Among 9 point defects in crystals that contain oxygen, the question is which has a substitution energy of 6.666 eV, within 0.200 eV. To answer it, candidates are calculated in turn with PET-OMat-S+D3(BJ) in UPET. Values of the change in volume per atom for all candidates, known from earlier calculations, are given here.

```
candidate,crystal structure,defect,change in volume (%)
Li2SiO3,Cmc2_1,"Al-doped, cell of 36 atoms",1.130
In2O3,R3m,"Ge-doped, cell of 35 atoms",-2.052
MgGaInO4,R3m,"Sn-doped, cell of 28 atoms",1.053
InAgO2,R-3m,"Cd-doped, cell of 28 atoms",0.435
Zr2TeSO2,P2_1,"Br-doped, cell of 24 atoms",1.127
La2SeO2,P-3m1,"S-doped, cell of 30 atoms",-0.775
MgZnSiGeO6,R3,"Ga-doped, cell of 40 atoms",-0.617
GaInO3,R32,"Sn-doped, cell of 40 atoms",-0.034
SiO2,P4_2/mnm,"As-doped, cell of 24 atoms",4.598
```

For point defects in crystals that contain oxygen, previous results suggest a simple guide: where the change in volume per atom is larger, the substitution energy is mostly higher as well. The candidates are picked with this in mind. The first candidate is S-doped La2SeO2, with a substitution energy of -0.470 eV. The value is too low. A larger change in volume per atom should help, so As-doped SiO2 (4.598 %) is next. Its result is 6.801 eV. With this result the search is complete, and this is the crystal that was looked for.